We want to know the pressure at which Se2C (P4_2/mnm) has a volume per atom of 29.20 Å³, to within 0.40 Å³. The runs below were done with HSE06+D3 in VASP. Results can be looked up for the settings 0, 0.5, 1 and 1.5 GPa, but not for any intermediate setting.

A first calculation at 0 GPa yields 35.69 Å³.
The value so far is too high. Since pressure lowers the volume per atom, the next run moves to 1 GPa, which gives 29.16 Å³.
Since this is within the tolerance, the search is complete.